Runs with PBEsol in VASP 6.6.1 are used to find the strain along [001] under uniaxial stress that brings the mean nearest-neighbour distance of Al4SbP3 (P-43m) to 2.4209 Å, within 0.0004 Å. The choice is limited to -1, 0, +1 and +2 %, since runs are possible only there.

A first run at 0 % yields 2.4237 Å. −1 % comes next and gives 2.4208 Å. It was chosen because the value so far is too high and stretching a crystal usually moves its atoms apart. The result is within the tolerance, and no further run is needed. Interpolating between the runs gives about −0.97 % for exactly 2.4209 Å.